This page records a search for the pressure at which the volume per atom of Ba2ZrTiO6 (P4/mmm) comes to 13.577 Å³, with a tolerance of 0.030 Å³. All runs use PBEsol in VASP. The runs are restricted to 0, 2, 4, 6 and 8 GPa. No other settings can be used.

We start at 0 GPa, which gives 13.721 Å³.
So far the result is too high, and we know that pressure lowers the volume per atom. That points to 4 GPa as the next setting. It gives 13.414 Å³.
A straight line through the last two runs reaches the target at about 1.9 GPa. The nearest available setting is 2 GPa, which gives 13.563 Å³.
The run at 2 GPa gives 13.563 Å³, which meets the target, so the search ends here after three runs.